## The density of states near the Fermi level of crystals that contain vanadium: a screening for a specified value

From a set of 11 crystals that contain vanadium, a crystal with a density of states near the Fermi level of 1.825 states/eV per atom, within 0.050 states/eV per atom, is to be found. For this, PBEsol calculations in SIESTA are carried out on one candidate after another.

For each candidate, the volume per atom has already been calculated. The values are as follows.

| candidate | structure | volume per atom (Å³) |
|---|---|---|
| MgVN2 | P6_3/mmc | 9.118 |
| V2Ni | antifluorite | 14.017 |
| Nb4VC2N3 | P-6m2 | 10.539 |
| TaVW2 | Pmmm | 15.498 |
| VRu | Imma | 13.176 |
| MgVO3 | cubic perovskite | 10.309 |
| V3Ag | Cu3Au type | 14.045 |
| V2GaN | P6_3/mmc | 11.481 |
| V2O5 | Cmmm | 11.288 |
| VRuSi | half-Heusler | 15.249 |
| LiVO2 | R-3m | 8.253 |

For crystals that contain vanadium, the density of states near the Fermi level is mostly higher where the volume per atom is larger, according to earlier results. This relation informs the selection.

1. For LiVO2, the first candidate, the result is 0.531 states/eV per atom.
2. Since the value falls short of the target, the next candidate should have a larger volume per atom. The calculation for V2Ni, whose volume per atom is 14.017 Å³, gives 1.815 states/eV per atom.

This lies within the tolerance, and the crystal is accordingly the one being looked for.